**Finding the share of W replaced by Mo at which WO3 (P6/mmm) reaches a given density**

The question was which share of W replaced by Mo gave WO3 (P6/mmm) a density of 6.42 g/cm³, within 0.10 g/cm³. It was answered with calculations using r2SCAN+rVV10 in the unnamed code. Only the settings 0, 33.3, 66.7 and 100 % were available for the runs.

Starting at 66.7 %, the calculated value was 4.85 g/cm³. The result was too low. With only one point, the direction was unknown, so 0 % was tried next, and it gave 6.48 g/cm³. The result lay close enough to the target of 6.42 g/cm³, so the search stopped here.